Which thickness of a film with (110) faces brings the minimum direct gap of NaC (I4_1/acd) to 5.52 eV, within 0.02 eV? Calculations with PBE0@PBE in GPAW can answer this. These values refer to structures relaxed beforehand with PBEsol. It should be said that the calculations are restricted to 4.7, 7.1, 9.5 and 11.8 Å.

At 7.1 Å, the calculation gives 5.35 eV. Too low, but with only one run the direction is unknown. A run at 4.7 Å gave 5.52 eV. That is close enough to the target of 5.52 eV, and the search concludes after two runs.